**Tuning the ionisation energy of PtS2 (CdI2 type) by number of layers**

We searched for the number of layers that brought the ionisation energy of PtS2 (CdI2 type) to 5.577 eV, to within 0.040 eV, using rev-vdW-DF2 calculations in CP2K 2026.2. All crystal structures had been relaxed beforehand using PBE+D3(BJ). Only a fixed set of settings was available for the simulations: 1, 2, 3 and 5 layers.

The initial run was made at 5 layers and gave 5.322 eV.

Since the first run, at one end of the settings, had landed too low, the remaining candidates all lay on one side of it. The calculation at 3 layers followed and returned 5.490 eV.

Since the last step had not gone far enough, a run at 1 layer followed. It gave 6.425 eV.

The target lay between the results at 1 layer and 3 layers, so the next run was at 2 layers, between them. It gave 5.595 eV.

With that, the target of 5.577 eV was met, and the search stopped.